The question was at which biaxial strain in the (001) plane the strain normal to the plane of ZrCo2Si2 (I4/mmm) comes to −1.52 %, within 0.20 %. We answered it with PBEsol calculations in VASP. The accessible settings are restricted to -2, -1, +1 and +2 %.

The initial run at +1 % resulted in −0.78 %. So far the result is too high. It is known that a crystal that is stretched in a plane usually gets thinner across it. The search therefore moves to +2 %. There the value is −1.60 %. This meets the tolerance. In total, the search required two runs. From interpolation between the runs, exactly −1.52 % corresponds to about +1.90 %.